The biaxial strain in the (0001) plane that brings the density of Si3Ge (R3m) to 2.83 g/cm³ ± 0.01 g/cm³ is sought, using GFN1-xTB in tblite 0.8.0. Calculations can be set up at 0, +1.5, +3 and +4.5 % and at no other settings.

The search begins at +4.5 %, with a result of 2.70 g/cm³. The value is too low. Since stretching a crystal usually lowers its density, the next run uses +3 %, which gives 2.77 g/cm³. A linear estimate from the last two runs puts the target at about +1.7 %. The run at +1.5 %, the closest setting, gives 2.83 g/cm³. With this result inside the tolerance, the search ends. It took three runs.

The table gives every run from the preceding steps, ordered as they were performed.

```
strain (%)	density (g/cm³)
4.5	2.70
3	2.77
1.5	2.83
```